Target: mean nearest-neighbour distance of Pt (fcc) equal to 2.7443 Å (tolerance 0.0030 Å). Varied: pressure. Method: LDA, VASP. No runs are provided outside the set 0, 5, 10 and 20 GPa.

Starting value: 2.7587 Å at 0 GPa. The current value is too high. Since pressure usually brings the atoms closer together, the next setting is 10 GPa, which gives 2.7312 Å. A straight line through the last two runs reaches the target at about 5.2 GPa. The nearest available setting is 5 GPa, which gives 2.7444 Å. This is within the tolerance, and the search ends.